The task is to find the biaxial strain in the (0001) plane at which Al3In3PN5 (P3m1) has a density of 5.04 g/cm³, to within 0.01 g/cm³. The calculations use r2SCAN in VASP 6.6.1. Only 0, +0.8, +1.6 and +2.4 % can be chosen as settings for a run.

We begin with 0 %, which gives 5.15 g/cm³. The value so far is too high. Since stretching a crystal usually lowers its density, the next run uses +0.8 %, which gives 5.09 g/cm³.

The linear estimate from the two latest results is about +1.47 %. The closest setting to that is +1.6 %, which gives 5.04 g/cm³. That is within the tolerance, and the search ends here.